# Searching films that contain arsenic for a wanted ionisation energy

Which of these 8 films that contain arsenic has an ionisation energy of 5.13 eV, within 0.02 eV? I calculated the ionisation energy one candidate at a time with LDA in SIESTA. These runs start from structures that r2SCAN had already relaxed. For each candidate, the band gap from earlier calculations is as follows.

```
candidate           crystal structure    film  band gap (eV)
AlGaSbAs(11-20)                  P3m1   4.2 Å            1.6
GaAlAs2(11-20)                    R3m   8.0 Å            1.1
CuAsS(010)                       Pnma   5.6 Å            0.9
BaCd2As2(10-11)                 P-3m1   6.9 Å            0.7
Ga2In3As3P2(11-20)                R3m   8.2 Å            1.2
KNa2AsO4(100)                   I-42m  11.5 Å            3.2
CuSiAsS(11-20)                    R3m   3.8 Å            1.3
Ga2In3As5(11-20)                  R3m   6.3 Å            0.5
```

For films that contain arsenic, previous results show the ionisation energy is mostly higher where the band gap is larger. We use this to pick the next candidate.

1. Candidate 1 is GaAlAs2(11-20), with an ionisation energy of 5.27 eV.
2. Too high. Going to a smaller band gap, I picked CuAsS(010) (0.9 eV), which gives 5.14 eV.

That matches the target of 5.13 eV, and the search is done after two runs.